Among 13 crystals that contain aluminium, one with a longitudinal speed of sound of 8.334 km/s is sought, within 0.200 km/s. The longitudinal speed of sound comes from PET-OMat-S runs in UPET 0.3.1, one candidate after the other. Earlier calculations give the mean nearest-neighbour distance of each candidate:

```
candidate	structure	mean nearest-neighbour distance (Å)
Al4PN3	Amm2	1.9753
TiAlAs	Fdd2	2.6446
Al3InBi3As	Cm	2.6734
AlIn2As2P5	R3m	2.4394
Sc5AlN6	P31m	2.0646
TaAl2SbO8	Cm	1.8765
Al3SbAsP	C222_1	2.4706
AlInB2Sb4	Cm	2.4282
TiTaAlCo	Pmmm	2.6987
Mn2AlAu	Pmmm	2.6722
Sc6Al3Ga2InN12	P-1	2.1496
ZnAl3Pt12	P4/mmm	2.7508
Al6GaBP8	P1	2.2549
```

Earlier results for crystals that contain aluminium show that those with a larger mean nearest-neighbour distance mostly have a lower longitudinal speed of sound. This guides the choice of candidate.

First: TiTaAlCo. Result: 4.965 km/s. The result falls short of the target, so a crystal with a smaller mean nearest-neighbour distance follows. Sc6Al3Ga2InN12, with 2.1496 Å, gives 8.361 km/s. This crystal meets the target of 8.334 km/s, and the search ends after two runs.